SiGe7 (P-43m), mean nearest-neighbour distance. Want 2.408 Å, within 0.002 Å. Will scan biaxial strain in the (111) plane. LDA calculations in CP2K. The available settings are -1.6, -0.8, 0, +0.8 and +1.6 %. Nothing in between can be run.

First calculation at -0.8 % gives 2.385 Å. So far the value is too low. We know that stretching a crystal usually moves its atoms apart. That points to 0 %, which gives 2.397 Å.

A line through the last two points hits the target near +0.73 %. Closest option is +0.8 %. Got 2.402 Å. By a straight line through the last two points, the target lies at about +1.76 %. The run at +1.6 %, the closest setting available, gives 2.408 Å. This meets the target of 2.408 Å. Done after four runs.